The question addressed here is what pressure gives NbVWS8 (Cm) a lattice parameter a of 22.70 Å, to within 0.02 Å. Each step is a calculation with r2SCAN+D3(BJ), carried out in VASP 6.6.1. The available settings are limited to 0, 1, 2 and 3 GPa.

A first calculation at 1 GPa returns 22.65 Å. It is known that pressure usually shortens the lattice parameters. As the value at this point was too low, 0 GPa was chosen next and returned 22.76 Å. Neither 0 GPa nor 1 GPa gives a result within the tolerance, although 22.70 Å lies between them. Of the two, 1 GPa is nearer, with 22.65 Å. A linear estimate between the two results puts the target at about 0.5 GPa.